Films that contain gallium: search for a given electron affinity

To find which of 10 films that contain gallium reaches an electron affinity of 4.176 eV within 0.020 eV, we ran PBEsol calculations in GPAW 26.7.0, one candidate at a time.

Each candidate's band gap had been calculated earlier. These values are given below.

| candidate | crystal structure | film | band gap (eV) |
|---|---|---|---|
| Ga2HgSe2(010) | C2/m | 9.3 Å | 0.818 |
| AlGa2SbAs2(010) | Imm2 | 8.3 Å | 0.719 |
| GaBSbAs(11-20) | R3m | 7.7 Å | 0.545 |
| ZnGa2TeS3(101) | – | 9 Å, Te at the surface | 1.468 |
| AlGaInAs3(010) | Imm2 | 8.2 Å | 0.936 |
| Ga4SbAs3(010) | Cm | 6.1 Å | 0.659 |
| AlGa2BAs4(11-20) | P3m1 | 9.6 Å | 0.843 |
| Ga3Sb2P(11-20) | P3m1 | 6.3 Å | 0.151 |
| Ga5SbAs4(100) | Imm2 | 8.2 Å | 0.887 |
| AlGa3Sb4(010) | Cm | 4.3 Å | 1.046 |

Among films that contain gallium, a larger band gap had mostly gone with a smaller electron affinity in earlier results, and we chose candidates accordingly. We started with AlGa3Sb4(010), which gave 3.884 eV. Too low. The next candidate, Ga4SbAs3(010), had a smaller band gap of 0.659 eV and came out at 4.542 eV. A linear estimate gave about 0.874 eV for the band gap. The closest candidate left was Ga5SbAs4(100), with 0.887 eV, and it came out at 4.004 eV. Following a straight line through the last two points, we aimed for a band gap of about 0.814 eV. The nearest remaining crystal, Ga2HgSe2(010) at 0.818 eV, gave 4.168 eV. It was within the tolerance, so this crystal was the one sought and the search stopped.